Using PBE in the unnamed plane-wave code, I search for the pressure at which the lattice parameter c of TaNbO5 (Immm) equals 13.1221 Å, within 0.0050 Å. For this question, I am limited to 0, 1.5, 3 and 4.5 GPa.

My first run is at 0 GPa. The result is 13.1579 Å. My result is too high at this point. Since pressure usually shortens the lattice parameters, the next setting should be 1.5 GPa. It gives 13.1230 Å. With this I have reached 13.1221 Å within the tolerance, after two runs in all.